The minimum direct gap of 11 crystals of space group P-4m2 that contain sulfur is calculated one by one with PBE0@PBE in GPAW until one comes to 2.34 eV within 0.08 eV. The geometries were relaxed with PBEsol prior to these calculations. The candidates and their mean atomic masses, known in advance:

| candidate | mean atomic mass (u) |
|---|---|
| Zn2SeS | 60.4 |
| ZnCd2HgS4 | 77.4 |
| Cd2SeS | 84.0 |
| CdZnS2 | 60.5 |
| KLiH2S2 | 18.7 |
| Mg2SeS | 39.9 |
| ZrHfS4 | 66.3 |
| Bi2SCl2O | 89.5 |
| MgHgS2 | 72.3 |
| MgCdS2 | 50.2 |
| ZrSO | 46.4 |

The candidates are crystals of space group P-4m2 that contain sulfur. Earlier results for crystals of space group P-4m2 that contain sulfur indicate that a higher mean atomic mass mostly comes with a smaller minimum direct gap, and this guides which candidate is tried.

Starting with ZrSO, the calculated minimum direct gap is 3.74 eV.

This is too high, so a crystal with a higher mean atomic mass is next: Cd2SeS, with 84.0 u. It gives 2.36 eV.

The search stops here, since this crystal meets the target. Total: two runs.